CuAsS (Pnma): reaching a set density by adjusting biaxial strain in the (001) plane

I am looking for the biaxial strain in the (001) plane at which the density of CuAsS (Pnma) comes to 4.957 g/cm³ (within 0.005 g/cm³), using PET-OMAD-S in UPET. I can only run calculations at the following settings: -1, 0, +1 and +2 %.

I started at 0 %, which gives 4.993 g/cm³.

The value so far was too high. Since stretching a crystal usually lowers its density, I moved to +1 %, on the side this points to, and obtained 4.955 g/cm³.

This is within the tolerance, so I stopped the search after two runs.

An interpolation between the runs places the setting for exactly 4.957 g/cm³ near +0.95 %.